**Searching among crystals of space group P422 for a chosen lattice parameter c**

Suppose we need a crystal with a lattice parameter c of 6.344 Å, within 0.090 Å, from a set of 8 crystals of space group P422. Calculations with PET-OMAD-S in UPET are done for one candidate after another. For each candidate, the mean atomic mass is known in advance, as listed here.

```
candidate	mean atomic mass (u)
ZrMoTe8	121
TaNbTe8	129
V2BiSbO8	47
K3NaIn4Te8	101
LiAuRh2Pb8	172
ZrHfGe2O8	45
ZrHfTi2O8	41
TaNbSe8	91
```

For crystals of space group P422, a higher mean atomic mass mostly goes with a larger lattice parameter c, as earlier results show. We use this to choose among the candidates.

A first calculation for V2BiSbO8 yields a lattice parameter c of 4.762 Å.

This is too low, so we turn to a crystal with a higher mean atomic mass: ZrMoTe8, with 121 u. It gives 6.920 Å.

A straight line through the last two results puts the target at a mean atomic mass of about 101 u. Of the remaining candidates, K3NaIn4Te8 comes nearest with 101 u, and it gives 7.237 Å.

Against expectation, K3NaIn4Te8 moved away from the target, a reminder that the mean atomic mass is only a rough guide. Being above the target, this points to a lower mean atomic mass, so we try TaNbSe8 at 91 u. It yields 6.361 Å.

It matches the target of 6.344 Å, and the search stops with this crystal.